### Notes on biaxial strain in the (10-10) plane and the target minimum optical phonon frequency of AlN (P6_3/mmc)

Question: at which biaxial strain in the (10-10) plane does the minimum optical phonon frequency of AlN (P6_3/mmc) reach 49.6 cm⁻¹, within 10.0 cm⁻¹? Calculations with PBE in VASP 6.6.1 are used to find out. Runs can be done only at -1.5, -0.75, 0, +0.75 and +1.5 %.

At +0.75 % the result is 143.7 cm⁻¹. With the value above target, the next run goes to -0.75 % to see the trend. It gives 249.4 cm⁻¹. On a linear estimate the target lies at about +2.09 %. The closest setting that can be run is +1.5 %: 50.2 cm⁻¹. That is within the tolerance of the target, so the search stops here.

The table gives every run from this search, in order of execution.

```
strain (%)  min. optical phonon at Γ (cm⁻¹)
0.75                                  143.7
-0.75                                 249.4
1.5                                    50.2
```